In this search, the setting that changes is the biaxial strain in the (001) plane, and the goal is a band gap of 3.544 eV for KLiNb2O6 (C2), within 0.020 eV. All runs use PBEsol in VASP. Only the following settings can be computed: 0, +0.8, +1.6 and +2.4 %.

The search opens at 0 %, with a result of 3.613 eV.

The first run already used a setting at one end of the available range, and its result came out too high. That leaves only settings on one side to try, so the next run uses +0.8 %. It gives 3.534 eV.

The value now falls within the accepted range around the target, so the search is complete after two runs.

Interpolated between the runs, the point of exactly 3.544 eV lies near +0.699 %.